We want the biaxial strain in the (100) plane at which the density of NbW2Mo2Si10 (Fmmm) comes to 7.74 g/cm³, give or take 0.02 g/cm³, and we are finding it with PBEsol in VASP. We can carry out the calculations at -0.8, 0, +0.8 and +1.6 %, and at no other settings.

First up is the run at 0 %, which gives 7.63 g/cm³.
Our current value is too low, and stretching a crystal usually lowers its density. That tells us which side to search, so the next setting was -0.8 %, giving 7.74 g/cm³.
That result falls inside the tolerance, which completes the search.